Among 10 sheets that contain chlorine, one was sought whose electron affinity came to 4.837 eV, to within 0.050 eV. The candidates were calculated one by one with r2SCAN+rVV10, using the unnamed code. Earlier calculations had already given the band gap for every candidate. These values are collected below.

| candidate | form | band gap (eV) |
|---|---|---|
| CrClO | 3 layers | 1.6 |
| CoCl2 | 2 layers | 1.5 |
| MnNiCl4 | single layer | 1.6 |
| CrCl3 | single layer | 2.6 |
| MgNiCl4 | single layer | 2.6 |
| ZnCl2 | single layer | 5.3 |
| LiBiBr2Cl2 | 3 layers | 3.0 |
| Sc2CCl2 | 3 layers | 1.1 |
| CdNiCl4 | single layer | 2.6 |
| NiHgCl4 | single layer | 2.4 |

The selection was guided by earlier results for sheets that contain chlorine, in which the electron affinity was mostly smaller where the band gap was larger.

The first candidate was MnNiCl4, whose electron affinity came out at 5.096 eV. This was too high, so a crystal with a larger band gap was taken next: NiHgCl4, whose band gap was 2.4 eV. It gave 5.070 eV. The result exceeded the target, and a candidate with a larger band gap was chosen, CrCl3 at 2.6 eV. This gave 4.814 eV. With this, the crystal in question had been found, and the search concluded.